**The in-plane stress of NiPtSiGe (Pm) as a function of biaxial strain in the (010) plane**

We ask at which biaxial strain in the (010) plane the in-plane stress of NiPtSiGe (Pm) reaches 1.25 GPa, within 0.30 GPa, and answer with PET-OMat-S calculations in UPET. Runs are available at -2, -1, +1 and +2 % and at no other setting.

The first run, at −2 %, gives −3.49 GPa.

The value so far is too low. Since more stretching needs more tensile stress, the search moves to +1 %, which gives 1.45 GPa.

The result lies within the tolerance, which ends the search after two runs.

Interpolating between the runs, we expect exactly 1.25 GPa at about +0.88 %.